To find the pressure at which NbBiTe4 (P2_1/m) has a volume per atom of 29.056 Å³ (within 0.100 Å³), I ran a series of rev-vdW-DF2 calculations in CP2K. Calculations can only be run at the following settings: 0, 1, 2 and 3 GPa.

At 2 GPa, the calculation gives 29.679 Å³. At this point the result is too high. It is known that pressure lowers the volume per atom, so the search moves to 3 GPa. This gives 29.042 Å³. This lies within the tolerance, so the search ends here.